**Screening crystals that contain scandium for a chosen band gap**

In this exercise, the band gap of 10 crystals that contain scandium is calculated candidate by candidate with B3LYP in VASP, until one is found at 2.34 eV within 0.20 eV. All structures entered the calculations in the form obtained from an earlier relaxation with LDA. The mean atomic mass of each candidate is already known and is listed below.

| candidate | mean atomic mass (u) |
|---|---|
| Sc3InN4 (Pmmm) | 38.21 |
| ScGaInN3 (P2_1) | 45.25 |
| ScInO3 (P6_3/mmc) | 41.55 |
| ScAlN2 (P-6m2) | 24.99 |
| ScAlGaInO6 (R3) | 35.25 |
| ScAl2GaO6 (R3) | 26.46 |
| ScInS3 (P6_3/mmc) | 51.19 |
| ScAlGa2In2N6 (P1) | 43.76 |
| MgSc2ZnAl2O8 (Imm2) | 25.83 |
| ScInSe3 (P6_3/mmc) | 79.34 |

Since earlier results for crystals that contain scandium show that a higher mean atomic mass mostly accompanies a smaller band gap, we let the mean atomic mass guide the choice. The first candidate is ScInSe3. Its band gap comes out as 1.35 eV. Since the value is too low, the next candidate should have a lower mean atomic mass. We choose ScInS3 (51.19 u), which gives 2.31 eV. This crystal is therefore the one sought, and the search ends here.